The question here is which of 14 crystals of space group R3m has a formation energy of −0.26 eV/atom, within 0.03 eV/atom. The formation energy is calculated one candidate at a time with SevenNet-0+D3(BJ) in SevenNet 0.13.0.

The following table shows the mean nearest-neighbour distance of the candidates, which is known from earlier calculations.

```json
[
  {"candidate": "Mg2Cd3O5", "mean nearest-neighbour distance (Å)": 2.07},
  {"candidate": "BiSb3Te3Se3", "mean nearest-neighbour distance (Å)": 2.95},
  {"candidate": "SbAsTe2S", "mean nearest-neighbour distance (Å)": 2.84},
  {"candidate": "ZnSnSe2", "mean nearest-neighbour distance (Å)": 2.56},
  {"candidate": "Bi3SbTe3S3", "mean nearest-neighbour distance (Å)": 2.91},
  {"candidate": "Mg2Zn3Cd2S7", "mean nearest-neighbour distance (Å)": 2.38},
  {"candidate": "NaAsNF", "mean nearest-neighbour distance (Å)": 2.07},
  {"candidate": "AlGaIn2As4", "mean nearest-neighbour distance (Å)": 2.52},
  {"candidate": "MoTeSe", "mean nearest-neighbour distance (Å)": 2.60},
  {"candidate": "Al4GaSb2P3", "mean nearest-neighbour distance (Å)": 2.42},
  {"candidate": "Bi2Sb2Te3S3", "mean nearest-neighbour distance (Å)": 2.92},
  {"candidate": "GaInS2", "mean nearest-neighbour distance (Å)": 2.44},
  {"candidate": "Bi3SbS6", "mean nearest-neighbour distance (Å)": 2.76},
  {"candidate": "AlGa4As4P", "mean nearest-neighbour distance (Å)": 2.42}
]
```

The choice of candidates was guided by a trend seen in earlier results for crystals of space group R3m: those with a larger mean nearest-neighbour distance mostly have a higher formation energy. AlGa4As4P is calculated first, with a result of −0.35 eV/atom. The result lies below the target, so AlGaIn2As4 is tried next, as its mean nearest-neighbour distance is larger (2.52 Å). It gives −0.25 eV/atom. The result is within the tolerance, which means this crystal is the answer, found after two runs.